# Search over pressure for a target lattice parameter a in Mg2Sn (antifluorite)

We looked for the pressure at which Mg2Sn (antifluorite) has a lattice parameter a of 6.64 Å, to within 0.01 Å, using PBEsol in GPAW. Runs were only possible at 0, 0.5, 1 and 2 GPa.

At 0 GPa, the first calculation gave 6.73 Å. Because pressure usually shortens the lattice parameters and the last result was too high, the next setting followed directly: 0.5 GPa. Its run gave 6.71 Å.

A linear estimate from the last two runs gave about 2.25 GPa. At 2 GPa, the nearest available setting, the result was 6.64 Å. It lay within the tolerance, and the search stopped there.